We search for the biaxial strain in the (11-20) plane that brings the Drude plasma energy of NbB2 (P6/mmm) to 8.11 eV ± 0.01 eV, using PBE in VASP 6.6.1. Calculations are available only at -1, 0, +1 and +2 %.

The search begins at 0 %, with a result of 8.26 eV.

The value is too high, but a single point gives no direction. At +2 % the result is 8.11 eV.

The tolerance is met, and the search concludes.